Finding the biaxial strain in the (0001) plane that gives TiSnSeS3 (P3m1) a target mean nearest-neighbour distance

The task is to find the biaxial strain in the (0001) plane at which TiSnSeS3 (P3m1) has a mean nearest-neighbour distance of 2.483 Å, to within 0.002 Å. The calculations use PET-OMat-S+D3(BJ) in UPET. Our choice is restricted to -4.5, -3, -1.5 and 0 %, because these are the only settings at which a run can be done.

The first run, at 0 %, gives 2.518 Å. So far the result is too high. We know that stretching a crystal usually moves its atoms apart, and this tells us which side to move to. The next setting is -1.5 %, and it gives 2.506 Å. A linear estimate from the last two runs puts the target near -4.4 %. We run at -4.5 %, the closest available setting, and get 2.483 Å. That is within the tolerance, and the search ends here.